Selecting films with (110) faces by their electron affinity

Among 12 films with (110) faces, we searched for one with an electron affinity of 3.96 eV to within 0.09 eV. Each candidate was calculated in turn with LDA as implemented in SIESTA 5.4.2. Structural relaxation was carried out earlier with a separate method, PBEsol.

Previous calculations give the band gap of all candidates. They are summarised in the table that follows.

```
candidate        crystal structure                     film  band gap (eV)
NaSi2N3(110)                Cmc2_1                    9.5 Å          3.266
Mg3HF5(110)                      –   10 Å, H at the surface          3.333
Si2N2O(110)                 Cmc2_1                   18.8 Å          3.731
ZnGeP2(110)                  I-42d                    3.8 Å          1.278
AgI(110)                 rock salt                   12.7 Å          0.738
HfSiO4(110)               I4_1/amd                    9.3 Å          4.351
Mg2Si3GeN6(110)                  –  10 Å, Ge at the surface          2.085
Mg2HgSi3N6(110)                  –  10 Å, Hg at the surface          2.251
AlN(110)                 rock salt                   17.2 Å          1.209
TlCuSe2(110)                 I-42d                    4.1 Å          0.329
BeTe(110)              zinc blende                    6.0 Å          1.062
In2AsP(110)                  I-42d                    6.3 Å          0.438
```

The search is guided by a trend seen in earlier results for films with (110) faces. In these, a larger band gap is mostly accompanied by a smaller electron affinity.

The first candidate was Mg3HF5(110), with an electron affinity of 2.53 eV. Since the value was below the target, we chose a crystal with a smaller band gap. The choice was ZnGeP2(110), at 1.278 eV, which gave 4.47 eV. From the last two results, a linear estimate puts the target at a band gap of roughly 1.818 eV. Among those left, Mg2Si3GeN6(110) is nearest with 2.085 eV. It yielded 3.58 eV. The search ended without a match. Given the results so far and the rule that guided the search, the wanted crystal should have a band gap between 1.278 eV and 2.085 eV. None of the untried candidates falls within this interval. The closest result was that of Mg2Si3GeN6(110), at 3.58 eV.